Calculations with PBEsol in VASP 6.6.1 are used to find the strain along [1-100] under uniaxial stress at which MgScPtSi (P6_3mc) has a density of 7.093 g/cm³, to within 0.002 g/cm³. The choice is limited to -4.5, -3, -1.5 and 0 %, because runs were possible only at these settings.

Starting at 0 % gives a value of 7.015 g/cm³. Up to this point the value was too low. It is known that stretching a crystal usually lowers its density, so the search moved to -3 % and obtained 7.093 g/cm³. The difference from the target is within the tolerance, and the search was complete after two runs.